### Identifying a crystal of suitable ionisation energy among films with (100) faces

The search covers 15 films with (100) faces and seeks an ionisation energy of 5.8 eV, within 0.1 eV. The ionisation energy of each candidate is calculated separately with PBE in GPAW. The structures were taken from an earlier relaxation with r2SCAN. The band gap of the candidates, as obtained in earlier calculations, is summarised in the following table.

| candidate | crystal structure | film | band gap (eV) |
|---|---|---|---|
| RbO(100) | Immm | 12.5 Å | 0.905 |
| SiGeO4(100) | P2_1 | 13.0 Å | 1.377 |
| In3As2N(100) | I-4m2 | 4.1 Å | 0.301 |
| KMgBi(100) | P4/nmm | 12.2 Å | 0.438 |
| AlInP2(100) | Pmn2_1 | 8.0 Å | 1.966 |
| SnO2(100) | Pbcn | 7.1 Å | 1.320 |
| KCdSb(100) | P4/nmm | 19.2 Å | 0.297 |
| ScTaO4(100) | I-4m2 | 5.9 Å | 2.123 |
| Al2GaAs3(100) | Imm2 | 12.1 Å | 1.060 |
| Si2Ge(100) | Imm2 | 7.8 Å, H-capped | 1.284 |
| SnPbTeSe(100) | P4/nmm | 6.6 Å | 0.334 |
| AlGa2N3(100) | Imm2 | 9.5 Å | 2.014 |
| ZnCd2Te3(100) | Imm2 | 4.5 Å | 2.302 |
| SrBiIO2(100) | Cmcm | 11.7 Å | 1.471 |
| Pb2SeS(100) | P4/nmm | 8.6 Å | 1.142 |

Among films with (100) faces, a larger band gap mostly goes with a higher ionisation energy, according to earlier results. The search makes use of this. Starting with ScTaO4(100), the ionisation energy is found to be 6.3 eV. This result is too high, so the next candidate has a smaller band gap: AlGa2N3(100), with 2.014 eV. It gives 5.7 eV. This crystal matches the target 5.8 eV, so the search stops here after two runs.